Problem: which of 10 crystals with the zinc-blende structure has an estimated Vickers hardness of 24.7 GPa, within 1.0 GPa? The estimated Vickers hardness is calculated for one candidate at a time with PBE+D3 in VASP 6.6.1. Earlier calculations give the following values of bulk modulus for the candidates.

| candidate | bulk modulus (GPa) |
|---|---|
| AlSb | 52.8 |
| InSb | 40.9 |
| InAs | 51.7 |
| BN | 379.5 |
| BAs | 134.8 |
| SiC | 217.6 |
| AlAs | 70.5 |
| GaSb | 49.0 |
| GaAs | 64.8 |
| SnC | 129.3 |

Earlier results for crystals with the zinc-blende structure show that those with a higher bulk modulus mostly have a higher estimated Vickers hardness. This guides the choice of the next candidate.

Starting with InAs, the calculation gives an estimated Vickers hardness of 3.7 GPa. To bring the value up, the next candidate has a higher bulk modulus: SiC (217.6 GPa). It returns 28.7 GPa. To bring the value down, BAs is calculated (bulk modulus 134.8 GPa, lower): 19.2 GPa. In this exercise the search finds no crystal. The results so far, read with the guiding rule, narrow the bulk modulus of the wanted crystal to the range from 134.8 GPa to 217.6 GPa. No untried candidate has a value in that range. The best result, 28.7 GPa, belongs to SiC.